Which of 13 crystals of space group I-4 that contain tellurium has a bulk modulus of 33.38 GPa, within 0.80 GPa? We calculate the bulk modulus one candidate at a time with PET-OMat-S in UPET.

Here is the volume per atom of each candidate, taken from earlier calculations.

```
candidate    volume per atom (Å³)
CoAg2SiTe4                  29.66
MgCu2SnTe4                  30.68
ZnCuAgSiTe4                 29.00
CuAgHgSiTe4                 30.54
MgCu2GeTe4                  29.21
Ga2HgTe4                    33.85
Al2CuAgTe4                  29.68
Zn2CdHgTe4                  32.85
GaCuHg2Te4                  32.23
NaAl2AgTe4                  33.23
Cd4HgTe5                    36.50
ZnGaInTe4                   33.35
ZnAgAuGeTe4                 31.24
```

We use a trend from earlier results for crystals of space group I-4 that contain tellurium: where the volume per atom is larger, the bulk modulus is mostly lower.

We start with CoAg2SiTe4, which gives 44.54 GPa. Above target. NaAl2AgTe4 has a larger volume per atom, 33.23 Å³, and gives 32.65 GPa. That matches 33.38 GPa. The search ends after two runs.